## Search over number of layers for a target band gap of CdI2 (CdI2 type)

The target was a band gap of 3.172 eV, within 0.003 eV, for CdI2 (CdI2 type), to be reached by choosing the number of layers. The calculations were done with HSE06@PBE in GPAW. The structures used here had first been relaxed with PBE+D3(BJ). Runs were possible only at 1, 2, 3 and 4 layers.

The first run, at 2 layers, gave 3.208 eV.

The value exceeded the target, and one run alone gave no direction. A run at 4 layers followed and gave 3.174 eV. The result matched the target of 3.172 eV within the tolerance, and no further runs were made.